Minimum direct gap across crystals that contain aluminium: finding a suitable candidate

This search covers 15 crystals that contain aluminium. The goal is a minimum direct gap of 3.7 eV within 0.1 eV, and candidates are calculated one after another using WC in SIESTA. The structures used here were first relaxed with PBE. The tabulated values were then calculated on those fixed structures.

The table below gives the known mean atomic mass of each candidate.

<table>
<tr><th>candidate</th><th>structure</th><th>mean atomic mass (u)</th></tr>
<tr><td>NaLiAl2O4</td><td>Pc</td><td>18.5</td></tr>
<tr><td>AlGaO3</td><td>R-3</td><td>28.9</td></tr>
<tr><td>Al3GaO6</td><td>Cm</td><td>24.7</td></tr>
<tr><td>ScAlBi2O6</td><td>P4/mmm</td><td>58.6</td></tr>
<tr><td>Al2Ga3InN6</td><td>P3m1</td><td>38.5</td></tr>
<tr><td>Al2O3</td><td>R-3c</td><td>20.4</td></tr>
<tr><td>GaAlN2</td><td>Pmn2_1</td><td>31.2</td></tr>
<tr><td>AlIn5N6</td><td>R3</td><td>57.1</td></tr>
<tr><td>Sc3AlN4</td><td>C2/m</td><td>27.2</td></tr>
<tr><td>AlP</td><td>zinc blende</td><td>29.0</td></tr>
<tr><td>Al3Ga3AsP5</td><td>Pmm2</td><td>43.3</td></tr>
<tr><td>Al2Ga3N5</td><td>I-4m2</td><td>33.3</td></tr>
<tr><td>Al3In3AsP5</td><td>Pmm2</td><td>54.6</td></tr>
<tr><td>AlInAsP</td><td>P-4m2</td><td>61.9</td></tr>
<tr><td>Al2SeS</td><td>Pmn2_1</td><td>41.2</td></tr>
</table>

Earlier results for crystals that contain aluminium show that those with a higher mean atomic mass mostly have a smaller minimum direct gap. We use this to guide the choice of the next candidate.

1. We start with AlIn5N6. It gives 0.2 eV.
2. Too low. We move to a crystal with a lower mean atomic mass, namely Al3GaO6 (24.7 u), which gives 3.7 eV.

That meets the requirement, and this crystal is the one the search was after. The search took two runs.